Share of Bi replaced by Sb and the lattice parameter a of LaBi (rock salt)

The task is to find the share of Bi replaced by Sb that brings the lattice parameter a of LaBi (rock salt) to 6.521 Å. A deviation of up to 0.005 Å is accepted. We use PBEsol in CP2K 2026.2. Only the settings 0, 25, 50, 75 and 100 % are available for runs.

We start at 50 %. The result is 6.548 Å. The result exceeds the target. We need a second point to find the direction. At 0 % we get 6.603 Å. Drawing a straight line through the last two results gives about 75 %. The run at 75 %, the nearest setting, yields 6.520 Å. This meets the target of 6.521 Å within the tolerance. The search ends after three runs.